Which of 15 crystals that contain sulfur has an effective electron mass of 0.32 mₑ, to within 0.02 mₑ? We calculate the effective electron mass for one candidate at a time, using PBE in CP2K 2026.2. These calculations start from crystal structures that had been relaxed with another method, namely PBEsol.

Before we begin, it helps to look at the minimum direct gap of each candidate, known from earlier calculations.

<table>
<tr><th>candidate</th><th>structure</th><th>minimum direct gap (eV)</th></tr>
<tr><td>ZrSO</td><td>I-4m2</td><td>0.774</td></tr>
<tr><td>BPS4</td><td>I-4</td><td>2.390</td></tr>
<tr><td>Li2SO4</td><td>Cmcm</td><td>6.575</td></tr>
<tr><td>Li2WSnS6</td><td>R3</td><td>0.638</td></tr>
<tr><td>LiNbSO2</td><td>Cc</td><td>0.946</td></tr>
<tr><td>Na3LiS4</td><td>P-3m1</td><td>1.306</td></tr>
<tr><td>ZnCdHgS3</td><td>P3m1</td><td>0.575</td></tr>
<tr><td>Mg2SnS3</td><td>Immm</td><td>1.182</td></tr>
<tr><td>MgZn7S8</td><td>Pm</td><td>2.307</td></tr>
<tr><td>Zn4Cd3Se3S4</td><td>R3m</td><td>0.772</td></tr>
<tr><td>Mg6ZnS7</td><td>R-3m</td><td>2.275</td></tr>
<tr><td>Al2GaInS6</td><td>R3</td><td>1.704</td></tr>
<tr><td>KInS2</td><td>I-42d</td><td>1.989</td></tr>
<tr><td>ZnCdSeS</td><td>P3m1</td><td>1.220</td></tr>
<tr><td>Y3AlCdS7</td><td>P6_3</td><td>2.268</td></tr>
</table>

We can use earlier results for crystals that contain sulfur here: those with a larger minimum direct gap mostly have a larger effective electron mass, so this guides the choice.

The first candidate is Mg6ZnS7. Its effective electron mass comes out as 0.41 mₑ. We are above the target, so we go to KInS2, whose minimum direct gap is smaller at 1.989 eV. This gives 0.33 mₑ. This lies within the tolerance, so we have found our crystal after two runs.